The volume per atom of TiSnPb2O6 (Fm-3m) depends on the strain along [001] under uniaxial stress. We look for the setting that gives 13.415 Å³, within 0.009 Å³. Each run uses PBE in Quantum ESPRESSO. Our data set gives results at 0, +1, +2 and +3 % only.

The search starts at 0 %, with a result of 13.236 Å³.

Here stretching a crystal usually gives it more volume. Our result is too low, so +2 % is the sensible next step. It yields 13.351 Å³.

A straight line through the last two runs reaches the target at about +3.1 %. The nearest available setting is +3 %. It gives 13.412 Å³.

That is close enough to 13.415 Å³, and we stop here after three runs.